## Worked example: which biaxial strain in the (001) plane yields the wanted mean nearest-neighbour distance for In3SbAsP (Imm2)

Exercise: find the biaxial strain in the (001) plane for which the mean nearest-neighbour distance of In3SbAsP (Imm2) equals 2.676 Å to within 0.001 Å. We use PBE, as implemented in VASP. Only the settings -0.75, 0, +0.75 and +1.5 % are available for the calculations.

We begin at +1.5 %. The result is 2.696 Å. Physics helps here: stretching a crystal usually moves its atoms apart. The current value is too high. So we move to 0 %. Its result is 2.683 Å.

A straight line through the last two runs reaches the target at about -0.81 %. The nearest available setting is -0.75 %. It gives 2.676 Å. This lies within the tolerance, so we are done.